Finding the pressure that gives NaMnPO4 (Pnma) a chosen volume per atom

Which pressure gives NaMnPO4 (Pnma) a volume per atom of 10.54 Å³? A result within 0.05 Å³ counts as a hit. Runs are made with r2SCAN+rVV10 in the unnamed code. Only a fixed set of settings is available. These are 0, 3, 6, 9 and 12 GPa.

At 0 GPa, the first run gives 11.67 Å³. So far the result is too high. Since pressure lowers the volume per atom, we move to 3 GPa. The result is 11.34 Å³. Draw a straight line through the last two results. It meets the target near 10.3 GPa. The closest setting we can use is 9 GPa, which gives 10.80 Å³. The last two runs give a linear estimate of about 11.9 GPa. The nearest available setting is 12 GPa. There we get 10.57 Å³. The tolerance is met. The search took four runs in total.